We look for a crystal among 8 crystals that contain tellurium with a minimum direct gap of 2.3 eV, to within 0.1 eV. Each candidate is calculated separately, using r2SCAN0 in VASP 6.6.1. All structures were first relaxed with r2SCAN and then used as they were. Each candidate's mean atomic mass is known in advance. The values are:

| candidate | mean atomic mass (u) |
|---|---|
| Rb2TeI6 (Fm-3m) | 117.77 |
| MgTe (zinc blende) | 75.95 |
| Mg4Te2SeS (P-42m) | 57.93 |
| Rb2TeBr6 (Fm-3m) | 86.44 |
| Cd4Te2SeS (P-42m) | 101.98 |
| CdCu2SnTe4 (I-42m) | 108.58 |
| ZnTe (wurtzite) | 96.49 |
| Hg5TeS4 (I-4m2) | 125.88 |

For crystals that contain tellurium, earlier results suggest that the minimum direct gap is mostly smaller when the mean atomic mass is higher. The choice of candidates follows this trend.

1. First up is MgTe, with a result of 4.3 eV.
2. The result is above the target. We move to a crystal with a higher mean atomic mass, CdCu2SnTe4 at 108.58 u, and obtain 1.4 eV.
3. Fitting a straight line to the last two results places the target at a mean atomic mass of about 98.45 u. ZnTe, at 96.49 u, is the closest of those left, and its result is 3.3 eV.
4. The linear estimate from the last two results is a mean atomic mass of about 102.85 u. We take Cd4Te2SeS, the nearest candidate left with 101.98 u, and obtain 2.2 eV.

Since this matches 2.3 eV within the tolerance, the search ends with this crystal.